Finding the biaxial strain in the (001) plane that gives Ba2LaCu3O7 (Pmmm) a chosen volume per atom

For Ba2LaCu3O7 (Pmmm), we search for the biaxial strain in the (001) plane that gives a volume per atom of 13.99 Å³ within 0.03 Å³. The calculations use PET-OMAD-S in UPET 0.3.1. Only the settings -1.5, 0, +1.5 and +3 % are open to calculation.

A first calculation at 0 % gives 13.56 Å³. So far the result is too low, and stretching a crystal usually gives it more volume. The search therefore continues with +1.5 % and obtains 13.79 Å³. A linear estimate from the last two runs places the target near +2.8 %. We run at +3 %, the closest setting available, and obtain 13.98 Å³. The result meets the target within the tolerance, and the search stops after three runs.

For reference, the table below collects every run from the preceding paragraphs in chronological order.

```
strain (%),volume per atom (Å³)
0,13.56
1.5,13.79
3,13.98
```